# Zinc-doped crystals: identification of a crystal with a specified maximum gap near the Fermi level

Among 9 zinc-doped crystals, a crystal with a maximum gap near the Fermi level of 3.151 eV, within 0.200 eV, was sought. The maximum gap near the Fermi level was calculated for one candidate at a time with LDA in VASP 6.6.1.

The candidates and their changes in volume per atom, as obtained in earlier calculations, are as follows.

```
candidate	crystal structure	defect	change in volume (%)
CsAlO2	Fd-3m	Zn-doped, cell of 32 atoms	0.341
Al4InSbAs4	Imm2	Zn-doped, cell of 30 atoms	-0.514
ScIn3O6	R3	Zn-doped, cell of 40 atoms	-1.064
CdTe	zinc blende	Zn-doped, cell of 32 atoms	-1.240
Al2O3	R-3c	Zn-doped, cell of 40 atoms	1.188
AlInAsP	R3m	Zn-doped, cell of 28 atoms	-2.109
LiAlO2	R-3m	Zn-doped, cell of 64 atoms	2.914
Al5Ga3N8	Cm	Zn-doped, cell of 32 atoms	0.285
AlCuO2	R-3m	Zn-doped, cell of 28 atoms	1.023
```

The choice of candidates relied on earlier results for zinc-doped crystals, in which the maximum gap near the Fermi level is mostly larger where the change in volume per atom is larger. The calculation for Zn-doped Al2O3, taken first, yields 5.766 eV. The result is too high. The next candidate, Zn-doped Al4InSbAs4, has a smaller change in volume per atom (-0.514 %) and gives 0.756 eV. Linear estimate: a change in volume per atom of about 0.300 %. Nearest remaining candidate: Zn-doped Al5Ga3N8, with 0.285 %. Result: 3.240 eV. With this result within the tolerance, the search is complete. It required three runs.